The uniaxial stress of Sr2MgMoO6 (I4/m) depends on the strain along [100] under uniaxial stress. Target: 4.2 GPa, tolerance 0.4 GPa. Each run is a PET-OMat-S calculation in UPET 0.3.1. The calculations cover -2.4, -1.2, +1.2 and +2.4 %. No other settings are available.

At -1.2 %, the first calculation gives -2.2 GPa.

Current result: too low. From physics, more stretching needs more tensile stress. So the search moves to +1.2 %. Result: 2.1 GPa.

A linear estimate puts the target near +2.4 %. The run at +2.4 %, the nearest available, gives 4.2 GPa.

This falls within the tolerance, and the search is done.

Table of all runs, in the order performed:

| strain (%) | uniaxial stress (GPa) |
|---|---|
| -1.2 | -2.2 |
| 1.2 | 2.1 |
| 2.4 | 4.2 |